### Target minimum direct gap for BaSrF4 (P4/nmm): search over the biaxial strain in the (001) plane

The aim is to find the biaxial strain in the (001) plane at which BaSrF4 (P4/nmm) has a minimum direct gap of 7.271 eV, to within 0.004 eV. Calculations use RPBE in Quantum ESPRESSO. Before these calculations, all structures had been relaxed with PBEsol. Calculations can be done at -0.5, 0, +0.5 and +1 % only.

A first calculation at +1 % yields 7.203 eV. The search started at an end of the range. That result is too low. The remaining settings all lie on one side. We run +0.5 % next and obtain 7.255 eV. The last step went the right way but not far enough. The next run is at 0 %. It gives 7.274 eV. The result meets the target of 7.271 eV within the tolerance. The search ends after three runs. The exact target of 7.271 eV lies at about +0.079 %, by interpolation between runs.